The target was a maximum zone-centre phonon frequency without LO shift of 129.13 cm⁻¹, within 20.00 cm⁻¹, and the candidates were 10 crystals of space group I4/mmm. I calculated them one at a time with PET-OMAD-S in UPET 0.3.1. I already had the mean atomic mass for all candidates:

| candidate | mean atomic mass (u) |
|---|---|
| ZnSn4Te5 | 117.8 |
| Zr2Cd | 98.3 |
| Ta2Nb2CN3 | 75.2 |
| Hf2NbC3 | 81.0 |
| SrCo2Si2 | 52.3 |
| Sc2InN3 | 41.1 |
| MgPb2H6 | 49.4 |
| Al2Os | 81.4 |
| YRu2Ge2 | 87.3 |
| Sr2TiO4 | 41.0 |

For crystals of space group I4/mmm, a higher mean atomic mass had mostly gone with a lower maximum zone-centre phonon frequency without LO shift in earlier results. I chose candidates with that in mind. The first candidate was Sc2InN3, and its maximum zone-centre phonon frequency without LO shift came out as 572.19 cm⁻¹. That was too high, so I took a crystal with a higher mean atomic mass next: Hf2NbC3, with a mean atomic mass of 81.0 u. It gave 654.72 cm⁻¹. The step to Hf2NbC3 led away from the target, against expectation, so the mean atomic mass did not tell the whole story. The search continued. Since the value was too high, I went for ZnSn4Te5, with a higher mean atomic mass of 117.8 u. It came out at 133.98 cm⁻¹. Since that was close enough to 129.13 cm⁻¹, this crystal was the one sought.